# Identification of a crystal with a given effective hole mass among sheets that contain tin

Among 15 sheets that contain tin, one is sought whose effective hole mass equals 1.22 mₑ to within 0.04 mₑ. Candidates are calculated in turn with PBE+D3(BJ), using VASP 6.6.1.

Previous calculations have established the band gap of all candidates. The values are collected in the table that follows.

```
candidate           form  band gap (eV)
TiSn2S6     single layer          0.584
PtSnSe2S2       3 layers          0.567
Hf2SnS6     single layer          1.081
Sn5SeS9         2 layers          1.108
GeSn3Se4S4  single layer          0.573
SnSe2       single layer          0.759
PtSnSe3S        2 layers          0.713
GeSn3Se8    single layer          0.419
PtSnSeS3        2 layers          0.988
BaSnF4          2 layers          3.434
HfSn2S6     single layer          1.022
GeSn3Se7S       2 layers          0.346
Hf2SnSe3S3  single layer          0.423
HgSnSe2     single layer          1.310
PtSn2Se5S       2 layers          1.148
```

Earlier results for sheets that contain tin show that those with a larger band gap mostly have a larger effective hole mass. This guides the choice of candidates.

The search begins with SnSe2. Its effective hole mass is calculated to be 0.38 mₑ. A larger band gap is called for, as the last value was too low. For PtSn2Se5S, with a band gap of 1.148 eV, the calculation gives 1.20 mₑ. This value agrees with the target of 1.22 mₑ within the tolerance, so this crystal is the one sought.